Calculations with SevenNet-l3i5 in SevenNet 0.13.0 are used to determine the biaxial strain in the (001) plane at which Sr3ZrHf2O9 (P4/mmm) has a mean nearest-neighbour distance of 2.2002 Å, to within 0.0030 Å. Calculations are available only at the following settings: -3, -1.5, 0, +1.5 and +3 %.

A first calculation at 0 % gives a value of 2.2448 Å. The current value is too high, and the physics offers a clear guide here: stretching a crystal usually moves its atoms apart. Following this, the search turns to −3 %, where the value is 2.1998 Å. The value falls within the tolerance, and the search stops here, having used two runs. An interpolation between the runs places the exact value of 2.2002 Å near −2.97 %.